The maximum gap near the Fermi level of titanium-doped crystals: a targeted search

We look for a crystal among 9 titanium-doped crystals whose maximum gap near the Fermi level is 1.53 eV, to within 0.02 eV. Each candidate is calculated separately with PBE+D3(BJ), using VASP 6.6.1.

Previous calculations provide the distance to the site's neighbours of all candidates, and we summarise them in the table that follows.

| candidate | crystal structure | defect | mean distance to neighbours (Å) |
|---|---|---|---|
| BiSbTe3 | R3m | Ti-doped, cell of 35 atoms | 2.8515 |
| PtSnSeS3 | Pm | Ti-doped, cell of 24 atoms | 2.4888 |
| HfSnS4 | P-3m1 | Ti-doped, cell of 24 atoms | 2.4630 |
| BiIO | P4/nmm | Ti-doped, cell of 24 atoms | 2.0220 |
| Sb2Se3 | Pnma | Ti-doped, cell of 40 atoms | 2.5516 |
| Sb2SeSI2 | P2_1/m | Ti-doped, cell of 24 atoms | 2.4009 |
| Sb2S3 | Pnma | Ti-doped, cell of 40 atoms | 2.5066 |
| BiSbTeSe2 | R3m | Ti-doped, cell of 35 atoms | 2.7441 |
| ZrSn2S6 | P-3m1 | Ti-doped, cell of 36 atoms | 2.4627 |

Among titanium-doped crystals, a larger distance to the site's neighbours mostly goes with a smaller maximum gap near the Fermi level, as earlier results show. We use this to choose which candidate to calculate. The first candidate is Ti-doped Sb2Se3. Its maximum gap near the Fermi level comes out as 0.60 eV. The result is below the target. We therefore choose a candidate with a smaller distance to the site's neighbours, namely Ti-doped BiIO (2.0220 Å), and obtain 1.54 eV. This crystal is therefore the one we were looking for, and the search ends after two runs.